Determination of the biaxial strain in the (0001) plane at which WSeS (P6_3mc) attains a specified maximum zone-centre phonon frequency without LO shift

At which biaxial strain in the (0001) plane does the maximum zone-centre phonon frequency without LO shift of WSeS (P6_3mc) come to 423.8 cm⁻¹, to within 0.8 cm⁻¹? This is answered here by PBE+D3(BJ) calculations using the unnamed plane-wave code. No settings other than -2, -1, 0, +1 and +2 % are available for runs.

The search is begun at 0 %, where 416.4 cm⁻¹ is found. This is too low. Since one run does not show which direction to take, a second run is made at +1 %, giving 412.4 cm⁻¹.

The last two runs, joined by a straight line, put the target at roughly −1.9 %. The run is made at −2 %, the nearest available setting, and gives 423.9 cm⁻¹. The target of 423.8 cm⁻¹ is thus reached within the tolerance, and the search ends here.